Finding the biaxial strain in the (100) plane that gives ZrTiSi4 (Amm2) a chosen volume per atom

Sought: the biaxial strain in the (100) plane at which ZrTiSi4 (Amm2) has a volume per atom of 14.41 Å³, within 0.04 Å³. Calculations with LDA in VASP. Runs are possible only at -3.6, -2.4, -1.2 and 0 %.

First run at 0 % gives 14.91 Å³. Current value: too high. Because stretching a crystal usually gives it more volume, the search moves to −1.2 % and obtains 14.66 Å³. The last two runs, joined by a straight line, put the target near −2.4 %. At −2.4 %, the closest setting available: 14.40 Å³. The search is complete after three runs, as this result lies within tolerance.

Each run above, listed in sequence:

| strain (%) | volume per atom (Å³) |
|---|---|
| 0 | 14.91 |
| −1.2 | 14.66 |
| −2.4 | 14.40 |